## Looking through crystals that contain oxygen for a set elastic constant C11

Here are 15 crystals that contain oxygen. We want one whose elastic constant C11 comes to 225 GPa, within 7 GPa. Candidates are calculated one after another with SevenNet-l3i5 in SevenNet 0.13.0.

Previous work has computed the formation energy for each candidate. The table collects these values.

| candidate | structure | formation energy (eV/atom) |
|---|---|---|
| Mg3AlGaO6 | R3m | -2.464 |
| Mg2ZnCdO4 | P4mm | -1.856 |
| YCd4SbO4 | P4/mmm | -1.232 |
| Mg2Zn3O5 | R3m | -1.902 |
| Sc2Zn3O6 | R3m | -2.326 |
| ScGaO3 | P6_3cm | -2.697 |
| La3GaO | Pm-3m | -1.426 |
| Sc4Ti3O12 | R-3 | -3.243 |
| ZrSnPb2O6 | R3m | -1.916 |
| ScInO3 | R-3c | -2.415 |
| Ba2ScSbO6 | P4/mmm | -2.588 |
| Mg2Ge3O8 | P6_3mc | -1.983 |
| LuGa2BiO6 | P-3m1 | -2.107 |
| KGdRu2O6 | P4/mmm | -1.606 |
| CaGaO | P4/nmm | -1.786 |

Past calculations on crystals that contain oxygen point to a trend. A higher formation energy mostly comes with a lower elastic constant C11. This guides the choice of candidates.

The search opens with CaGaO. Its elastic constant C11 is 138 GPa. This is below the target. A candidate with a lower formation energy should help, and ScInO3 has one, at -2.415 eV/atom. Its result is 248 GPa. The last two results define a straight line. It reaches the target at a formation energy of roughly -2.283 eV/atom. Sc2Zn3O6, at -2.326 eV/atom, is the nearest candidate left, and it gives 223 GPa. This crystal is the one the search was looking for.